We next determine the biaxial strain in the (001) plane that gives AlGa5P6 (C222) a volume per atom of 20.351 Å³, within 0.050 Å³, through a series of PBEsol+D3(BJ) calculations in GPAW. Runs are available at -2.4, -1.2, 0, +1.2 and +2.4 % and at no other settings.

At 0 %, the starting point, the result is 20.113 Å³.

The value so far is too low. Since stretching a crystal usually gives it more volume, the next run moved to +1.2 %, which gave 20.347 Å³. This meets the target of 20.351 Å³ within the tolerance, which concludes the search.